## Determination of the share of Ga replaced by Al that yields a target volume per atom in Li2GaRh (F-43m)

This section determines the share of Ga replaced by Al at which the volume per atom of Li2GaRh (F-43m) equals 13.167 Å³ to within 0.006 Å³, using PBEsol calculations in GPAW. Runs can be performed at 0, 25, 50, 75 and 100 % and at no other settings.

A first calculation at 0 % gives 13.145 Å³. The search began at an extreme of the available settings. The value obtained there was too low, which leaves only settings on one side. Of these, 50 % is taken next and gives 13.200 Å³.

Linear estimation from the last two results places the target near 20 %. The closest setting available is 25 %, where the value is 13.171 Å³. Since this is within the tolerance, the search terminates here, having required three runs.

All runs discussed in this section are summarised in the table below, in the order of execution.

```
share replaced (%)  volume per atom (Å³)
0                                 13.145
50                                13.200
25                                13.171
```